Formation energy as a criterion for choosing among crystals that contain niobium

Among 14 crystals that contain niobium, one is sought whose formation energy equals −0.6289 eV/atom to within 0.0800 eV/atom. Candidates are calculated in turn with PBE, using CP2K 2026.2.

The mean atomic mass is already known for each candidate and is listed below:

```
candidate,structure,mean atomic mass (u)
NbAs,wurtzite,83.9
Li2NbSbO6,R-3,32.5
NbPdSi,Pnma,75.8
K2TaNbO6,P4mm,44.8
Na2Nb2S3O3,R3,37.6
TaNbSbAs,Pc,117.6
Nb2Se5,Cmmm,83.0
Zr3Nb3SnSb,R3,99.1
Nb3Pb,Cu3Au type,121.5
TiNbN2,C2/m,42.2
Nb2W3,C2/m,147.5
HfNb5N6,P-6m2,60.6
NbMo,P2/m,94.4
NbAlMo2,Heusler,77.9
```

Earlier results for crystals that contain niobium show that those with a higher mean atomic mass mostly have a higher formation energy. This guides the choice of candidates. The search begins with Nb2W3. Its formation energy is calculated to be −0.0513 eV/atom. A lower mean atomic mass is called for, as the last value was too high. For Nb3Pb, with a mean atomic mass of 121.5 u, the calculation gives 0.2047 eV/atom. The outcome for Nb3Pb departs from what the mean atomic mass would suggest, moving away from the target. With this in mind, the search is continued. Being too high, this result points to a crystal with a lower mean atomic mass. The choice falls on NbAs (83.9 u), which yields 0.1181 eV/atom. Being too high, this result points to a crystal with a lower mean atomic mass. The choice falls on K2TaNbO6 (44.8 u), which yields −2.6227 eV/atom. Drawing a straight line through the last two points, one expects the target at a mean atomic mass of roughly 73.2 u. NbPdSi, with 75.8 u, lies nearest to this and yields −0.6752 eV/atom. The search thus ends with this crystal, whose value matches the target of −0.6289 eV/atom within the tolerance.